**Selecting a candidate by lattice parameter a from crystals of space group P2/m that contain oxygen**

Using UPET with PET-MAD-S 1.6+D3(BJ), 9 crystals of space group P2/m that contain oxygen are screened one at a time for a lattice parameter a of 4.644 Å, within 0.010 Å.

The mean atomic mass of every candidate is already known and is listed below.

| candidate | mean atomic mass (u) |
|---|---|
| HfSi3O8 | 32.6 |
| SiSn3O8 | 42.7 |
| Zr3SiO8 | 35.8 |
| SiGe3O8 | 31.2 |
| Si3GeO8 | 23.7 |
| Hf3SiO8 | 57.6 |
| ZrSi3O8 | 25.3 |
| Ti3SiO8 | 25.0 |
| GaAgH4O4 | 24.6 |

Within crystals of space group P2/m that contain oxygen, the mean atomic mass and the lattice parameter a have tended to rise together: those with a higher mean atomic mass mostly have a larger lattice parameter a. This informs the choice. The first candidate is SiSn3O8, and its lattice parameter a comes out as 4.579 Å. That is too low, so a crystal with a higher mean atomic mass is next: Hf3SiO8, with a mean atomic mass of 57.6 u. It gives 4.637 Å. Target of 4.644 Å met. This crystal is the one the search was after.